The goal is a band gap of 1.51 eV for TiCl2F2 (Cmmm), with a tolerance of 0.01 eV, and the setting we vary is the biaxial strain in the (010) plane. Each run is an r2SCAN+D3(BJ) calculation in VASP. The set of possible runs is limited to -1, -0.5, 0, +0.5 and +1 %.

So first we try 0 %. That gives 1.54 eV. We're above the target, and from one run we can't see which way to go. The next run, at -1 %, gives 1.49 eV. Using a straight line through the two latest runs, we'd expect the target at about -0.60 %. We run the nearest setting, -0.5 %, and get 1.51 eV. Since this is within the tolerance of the target value, there is no need for another run.

Putting it all together, this table shows each run in the sequence we did them.

```
strain (%),band gap (eV)
0,1.54
-1,1.49
-0.5,1.51
```